The task is to identify which of 12 crystals of space group P2/m has a volume per atom within 0.50 Å³ of 18.22 Å³, calculating the volume per atom with PBE in VASP 6.6.1 for one candidate at a time.

Known values of mean atomic mass for all candidates:

```
candidate     mean atomic mass (u)
VRe2As6                         97
Mn6Ni5Pt                        68
Fe2CoCu                         59
Al5Cu                           33
BaZrAl4Ge4                      63
CoNi2RuSi8                      42
Mg4As2BrCl                      45
LiV2O4                          25
Li4MnCuO4                       21
Cu3Ag3Au2Sn4                   115
V11MnB6C2                       35
HfTi2MoC4                       52
```

Earlier results show a trend for crystals of space group P2/m. Those whose mean atomic mass is higher mostly have a larger volume per atom, and this guides the selection. Candidate 1, CoNi2RuSi8, yields 13.67 Å³. To bring the value up, Mn6Ni5Pt is chosen for its higher mean atomic mass of 68 u. It yields 12.95 Å³. The result for Mn6Ni5Pt moved away from the target, against the rule of thumb, so the mean atomic mass is not all that counts. The search continues. Since the value is below the target, the next candidate has a higher mean atomic mass: VRe2As6 at 97 u, giving 17.99 Å³. The search therefore ends: this is the crystal sought.